Search over biaxial strain in the (001) plane for a target strain normal to the plane of MgZn2O3 (C2/m)

It is to be determined at which biaxial strain in the (001) plane the strain normal to the plane of MgZn2O3 (C2/m) is -1.07 %, with a tolerance of 0.10 %. MACE-MPA-0 calculations in MACE are used for this. Runs are possible at -1.5, -0.75, +0.75 and +1.5 % and at no other settings.

A first run was made at +0.75 %, giving -0.52 %. Because a crystal that is stretched in a plane usually gets thinner across it, a value that is too high indicates on which side the next setting should lie. The run is therefore made with +1.5 %. It gives -1.04 %. The value is accepted, since it falls within the tolerance of the target. The search ends after two runs.